Calculations with LDA, run in SIESTA, were used to find the pressure that brings the lattice parameter a of VAl3 (I4/mmm) to 3.6788 Å, allowing a deviation of 0.0050 Å. For this question the available runs cover 0, 3, 6 and 12 GPa only.

Starting at 0 GPa, the calculation gives 3.7058 Å. The value so far is too high, and since pressure usually shortens the lattice parameters, the next setting to try is 3 GPa, which gives 3.6796 Å. The value is close enough to the target of 3.6788 Å, which ends the search after two runs.